Using PBE in Quantum ESPRESSO, we look for the pressure at which the change in volume per atom of BaSrZr2O6 (P4/mmm) equals -3.483 % to within 0.200 %. Only the settings 2, 4, 6 and 8 GPa can be computed, and the search is restricted to these values.

The search begins at 2 GPa, with a result of -1.278 %.
Because the first run already sat at the end of the range and came out too high, every remaining setting lies on one side of it. We therefore continued with 6 GPa and obtained -3.601 %.
This meets the target of -3.483 % within the tolerance, so no further runs are needed.
Interpolation between the runs puts exactly -3.483 % at roughly 5.80 GPa.